Task: pick out, from 10 crystals with the Heusler structure, one with a density of 12.684 g/cm³ (within 0.300 g/cm³). The density comes from SevenNet-l3i5 runs in SevenNet, one crystal per run.

The mean atomic mass is already known for every candidate. It is listed below.

```
candidate	mean atomic mass (u)
MgIr2Sn	131.9
TiAlCu2	50.5
CrCo2Ge	60.6
LaInAu2	161.9
VFeRu2	77.2
MnNi2Si	50.1
Ta2RuRe	162.3
TaRu2Sn	125.4
MgScZn2	50.0
TiAlNi2	48.1
```

We use a rule from earlier results for crystals with the Heusler structure. A higher mean atomic mass usually comes with a higher density. This guides the choice. Start with MnNi2Si. The calculated density is 7.252 g/cm³. A higher mean atomic mass should bring the value up. So we try TaRu2Sn, at 125.4 u. The result is 12.718 g/cm³. That matches 12.684 g/cm³. The search ends after two runs.